We look for the biaxial strain in the (100) plane that gives ZrO2 (Pca2_1) a band gap of 4.840 eV, within 0.006 eV, using mBJ calculations in VASP. The crystal structures were relaxed beforehand with PBEsol, a different method from the one used for these values. The settings that can be run are -1, 0, +1 and +2 %, and nothing in between.

The first run, at +1 %, gives 4.807 eV. Next, to find out which way to move from a value that is too low, we run at +2 %: 4.718 eV. Wrong direction. On the other side, at -1 %, the result is 4.852 eV.

The target lies between the results at -1 % and +1 %, so the next run is at 0 %, between the two. It gives 4.837 eV. With this, the result is within the tolerance and we stop after four runs. Exactly 4.840 eV corresponds, by interpolation between the runs, to about -0.20 %.